Among 13 crystals that contain potassium, the target is a density of 3.48 g/cm³ to within 0.06 g/cm³. Calculations use PET-MAD-S 1.6 in UPET and treat one candidate at a time. The mean atomic mass of each candidate is known in advance:

| candidate | structure | mean atomic mass (u) |
|---|---|---|
| Rb2KBi | F-43m | 104.8 |
| KIF4 | I4/mcm | 40.3 |
| K6CdTe4 | P6_3mc | 77.9 |
| KSbS2 | C2/c | 56.2 |
| Cs3K2Cl5 | P4/mmm | 65.4 |
| KNa2SbI6 | P4/m | 96.8 |
| KAgI2 | P-3m1 | 100.2 |
| K2HgAs | P6_3/mmc | 88.4 |
| K2SnBr6 | P4/mnc | 75.1 |
| KAlF4 | P4/mbm | 23.7 |
| K2Ag2TeSe | P4mm | 83.4 |
| K2PtCl4 | P4/mmm | 59.3 |
| RbK2BiF6 | Fm-3m | 48.7 |

Among crystals that contain potassium, a higher mean atomic mass has mostly gone with a higher density in earlier results, and the search uses this as a guide.

We start with KAgI2: 4.73 g/cm³. The result exceeds the target. Moving to a lower mean atomic mass, we take RbK2BiF6 (48.7 u), which gives 3.56 g/cm³. A linear estimate from the last two results points to a mean atomic mass near 45.2 u. The closest remaining candidate is KIF4, at 40.3 u, with 3.50 g/cm³. This crystal fits the requirement within the tolerance, which completes the search after three runs.